**Strain along [001] under uniaxial stress needed for a given uniaxial stress in Si9Sn (I-4m2)**

For Si9Sn (I-4m2), the aim is to locate the strain along [001] under uniaxial stress at which the uniaxial stress equals 1.1 GPa within 0.1 GPa. The runs below were done with PET-MAD-S 1.6 in UPET. Calculations for this entry are available only at -1, -0.5, +0.5 and +1 %.

The search begins at +0.5 %, where the result is 0.6 GPa. The value so far is too low, and since more stretching needs more tensile stress, the next setting to try is +1 %, which gives 1.1 GPa. With this the result falls inside the tolerance, so no further runs are needed.